At which biaxial strain in the (10-10) plane does the volume per atom of ScAlInN3 (P3m1) reach 10.79 Å³, within 0.02 Å³? Calculations with MACE-MPA-0 in MACE answer this. Runs can only be done at -2.25, -1.5, -0.75 and 0 %. Nothing in between is available.

At 0 %, the first calculation yields 10.99 Å³. We know that stretching a crystal usually gives it more volume. With the value so far too high, the next setting to try is -0.75 %. It gives 10.88 Å³. A straight line through the two latest runs crosses the target at about -1.36 %. The run at -1.5 %, nearest to this, gives 10.78 Å³. The target of 10.79 Å³ is met within the tolerance, and the search finishes after three runs.

Each run described in this section is given in the table, ordered by when it was made.

```
strain (%),volume per atom (Å³)
0,10.99
-0.75,10.88
-1.5,10.78
```